We want to know at which thickness of a film with (100) faces the ionisation energy of Al2O3 (C2/m) comes to 7.142 eV, give or take 0.006 eV. The calculations were done with PBE+D3(BJ) in CP2K. I should mention that the geometries were relaxed with PBEsol before these calculations were done. Keep in mind that we can run it at 5.7, 11.5, 17.2 and 22.9 Å, and at no other setting.

I started at 5.7 Å, which gave 7.153 eV.

The first run was at one end of the available settings, and its result came out too high. That leaves only the settings on one side, so the next run used 17.2 Å, which gives 7.036 eV.

The results at 5.7 Å and 17.2 Å bracket the target, so the next run was at 11.5 Å. It gave 7.139 eV.

That meets the target within the tolerance, so there was no need to go further. In all, the search used three runs.